# Search for a given band gap in crystals that contain lead

One candidate at a time, HSE06@PBE runs in GPAW look for a crystal among 12 crystals that contain lead with a band gap of 1.981 eV, within 0.200 eV. Structures come from an earlier relaxation with PBEsol.

Known mean atomic mass of the candidates:

\begin{tabular}{lrr}
\hline
candidate & structure & mean atomic mass (u) \\
\hline
MgPb2SeS2 & P-3m1 & 96.97 \\
Li4PbSe2I2 & P4/mmm & 71.86 \\
MoSnPbO6 & P312 & 57.54 \\
CsKPb2Br6 & P4/mmm & 106.58 \\
SnPbB2O6 & R-3 & 44.35 \\
ZnPbTe2 & P-4m2 & 131.94 \\
SrHf2PbO6 & Amm2 & 74.78 \\
CdPb5Te6 & C2/m & 159.50 \\
Ag2GePbS4 & I-4 & 77.98 \\
SrPbSb4O12 & P-31m & 54.10 \\
MgPbSb4O12 & P-31m & 50.59 \\
Pb4SeS3 & Cmmm & 125.49 \\
\hline
\end{tabular}

Earlier results for crystals that contain lead show that a higher mean atomic mass mostly goes with a smaller band gap, which guides the choice.

First candidate: ZnPbTe2, with a band gap of 0.580 eV. The result is too low. Next comes MgPb2SeS2, whose mean atomic mass is lower (96.97 u). It gives 0.675 eV. To go up, the next choice is Li4PbSe2I2, whose mean atomic mass of 71.86 u is lower. It gives 1.422 eV. From the last two results, a straight line points to a mean atomic mass near 53.07 u. SrPbSb4O12 is nearest among those left, with 54.10 u, and gives 3.685 eV. This is too high. The next candidate should have a higher mean atomic mass. MoSnPbO6, at 57.54 u, gives 2.022 eV. The result meets the target of 1.981 eV, which ends the search with this crystal.